The question was at which biaxial strain in the (001) plane the density of Ni2CuSn (Ama2) would come to 9.21 g/cm³, with a tolerance of 0.01 g/cm³. Calculations with MACE-MPA-0 in MACE were used to answer it. Runs were limited to -0.5, 0, +0.5 and +1 %, and the answer was sought among these settings only.

The search began with a run at 0 % and a result of 9.31 g/cm³. The result was too high, and it is known that stretching a crystal usually lowers its density. The search therefore moved to +0.5 %, which gave 9.26 g/cm³. Drawing a straight line through the last two results gave about +1.00 % for the target. The run at +1 %, the nearest possible setting, gave 9.21 g/cm³. That result was close enough to 9.21 g/cm³, so the search stopped after three runs.